Which of 13 crystals of four elements has a formation energy of -2.69 eV/atom, within 0.10 eV/atom? The formation energy is calculated with HSE06 in the unnamed code, one candidate at a time. From earlier calculations, the volume per atom is available for every candidate. These values are tabulated below.

\begin{tabular}{lr}
\hline
candidate & volume per atom (Å³) \\
\hline
LuScB2O6 (R-3) & 10.7 \\
Li6Si2SnF18 (P3) & 10.6 \\
Pb6Te3SeS2 (Pmmm) & 31.3 \\
GaIn2AsP2 (Cm) & 24.7 \\
CoPtSiGe (Pmc2\_1) & 13.6 \\
SrSc2HfO6 (P4/mmm) & 12.5 \\
Al6SbAsP4 (C222) & 22.2 \\
Mg2ZnCdO4 (P3m1) & 12.9 \\
In6Sb3As2P (Cm) & 31.2 \\
La2ScAlO6 (C2/m) & 12.0 \\
Ba3ZnP2O (P4/mmm) & 31.3 \\
K2TaNbO6 (R3m) & 12.8 \\
La2ScInO6 (C2/m) & 13.6 \\
\hline
\end{tabular}

In earlier results for crystals of four elements, the formation energy is mostly higher where the volume per atom is larger. This was taken as a guide for the search among crystals of four elements. For CoPtSiGe, taken first, the formation energy is found to be -0.47 eV/atom. To bring the value down, Li6Si2SnF18 is calculated (volume per atom 10.6 Å³, smaller): -3.13 eV/atom. A straight line through the last two results puts the target at a volume per atom of about 11.1 Å³. Of those left, LuScB2O6 comes nearest (10.7 Å³) and gives -3.20 eV/atom. Departure from the rule of thumb at LuScB2O6: the result moved away from the target. More than the volume per atom is involved. The search is continued. Since the result is too low, Mg2ZnCdO4 follows, its volume per atom being larger at 12.9 Å³. It gives -1.96 eV/atom. The target corresponds, by a straight line through the two latest results, to a volume per atom of about 11.6 Å³. La2ScAlO6 is closest at 12.0 Å³. It gives -3.55 eV/atom. This is too low, so a crystal with a larger volume per atom is taken next: K2TaNbO6, with 12.8 Å³. It gives -2.66 eV/atom. The crystal sought is therefore this one. No further candidates were examined.